For TiBe12 (I4/mmm), the biaxial strain in the (100) plane is adjusted until the mean nearest-neighbour distance comes to 2.1916 Å, within 0.0020 Å. The mean nearest-neighbour distance is calculated with PBE in Quantum ESPRESSO. Runs are available only at 0, +0.75, +1.5 and +2.25 %.

Starting at 0 %, the calculation gives 2.1614 Å. So far the result is too low. Because stretching a crystal usually moves its atoms apart, the search moved to +1.5 %. That run gave 2.1821 Å. From a straight line through the last two runs, the target lies at about +2.19 %. At +2.25 %, the nearest setting, the result is 2.1918 Å. The target of 2.1916 Å is reached within the tolerance. The search ends here after three runs.